We require a crystal, from 11 films that contain iron, whose net spin moment per atom is 1.03 μB (tolerance 0.04 μB). Each candidate is calculated in turn with VASP 6.6.1 at the LDA level.

The table below lists the mean nearest-neighbour distance of every candidate, as obtained in earlier calculations.

```
candidate         crystal structure                     film  mean nearest-neighbour distance (Å)
Fe3Ge(0001)                P6_3/mmc                    8.1 Å                               2.4258
Fe2CoNi2Pt(100)                   –  12 Å, Pt at the surface                               2.3999
NaFeO2(11-20)                  R-3m                    5.7 Å                               1.9515
RbFeMo2O8(10-10)              P-3m1                    4.9 Å                               1.7804
Fe2CoNiB2(110)                 Fmm2                    5.3 Å                               2.0192
Fe2Au3(111)                       –  12 Å, Fe at the surface                               2.6653
Fe2CoNi2Rh(100)                   –  12 Å, Rh at the surface                               2.4013
Fe2Ni3(100)                    C2/m                    3.5 Å                               2.3645
AlFe2Co3(110)                     –  12 Å, Al at the surface                               2.3483
FeNi(0001)                        –   8 Å, Fe at the surface                               2.4116
FeCo(110)                         –  12 Å, Fe at the surface                               2.3621
```

Past results for films that contain iron suggest that a larger mean nearest-neighbour distance mostly means a larger net spin moment per atom, and this is used to guide the search.

FeCo(110) was calculated first and gives 2.14 μB. Being too high, this points towards a smaller mean nearest-neighbour distance. The candidate RbFeMo2O8(10-10), with a mean nearest-neighbour distance of 1.7804 Å, gives 0.21 μB. The last two results, joined by a straight line, point to a mean nearest-neighbour distance of about 2.0275 Å. Fe2CoNiB2(110), with 2.0192 Å, is the closest remaining candidate and gives 0.78 μB. This is below the target, so a crystal with a larger mean nearest-neighbour distance was chosen next: AlFe2Co3(110), whose mean nearest-neighbour distance is 2.3483 Å. It gives 1.46 μB. Outcome: no match found. The guiding rule, taken together with the results so far, places the mean nearest-neighbour distance of the required crystal between 2.0192 Å and 2.3483 Å. No untried candidate lies in that interval. Closest result recorded: Fe2CoNiB2(110), with 0.78 μB.